### Search among crystals that contain tin for a target band gap

I looked among 14 crystals that contain tin for a band gap of 0.43 eV, within 0.10 eV. The band gap was calculated for one candidate after another, with HSE06 in VASP 6.6.1. I had relaxed the crystal structures with r2SCAN before these calculations.

Below, each candidate is listed with its known mean atomic mass.

| candidate | mean atomic mass (u) |
|---|---|
| Si5Sn (P2_1/m) | 43.2 |
| GeSnSb2Te5 (Cm) | 119.2 |
| SnO2 (I4_1/amd) | 50.2 |
| Pd3Sn (Cu3Au type) | 109.5 |
| In2Sn (antifluorite) | 116.1 |
| TiSnPb2O6 (Pmm2) | 67.7 |
| CdSnSb2 (Pmn2_1) | 118.7 |
| ZrTiSn2O6 (R3m) | 47.3 |
| Sc2TiSnO7 (Cm) | 33.5 |
| Si2Ge4SnPb (I-4) | 84.1 |
| CdAg2SnSe4 (I-42m) | 95.3 |
| Mg2Sn (antifluorite) | 55.8 |
| Si5Sn3 (Pmm2) | 62.1 |
| Si7Sn9 (P3m1) | 79.1 |

For crystals that contain tin, earlier results indicate that a higher mean atomic mass mostly goes with a smaller value of band gap, and I chose the candidates with this in mind. The first candidate is TiSnPb2O6, and its band gap comes out as 3.41 eV. Too high, so I looked for a higher mean atomic mass and took In2Sn (116.1 u). The result is 0.00 eV. The linear estimate from the last two results is a mean atomic mass of about 110.0 u. Among the remaining crystals, Pd3Sn with 109.5 u is nearest, and its result is 0.00 eV. Since the result is too low, the next candidate has a lower mean atomic mass. I chose Si2Ge4SnPb (84.1 u), which gives 0.48 eV. I stopped at Si2Ge4SnPb, which gives 0.48 eV and so meets the target.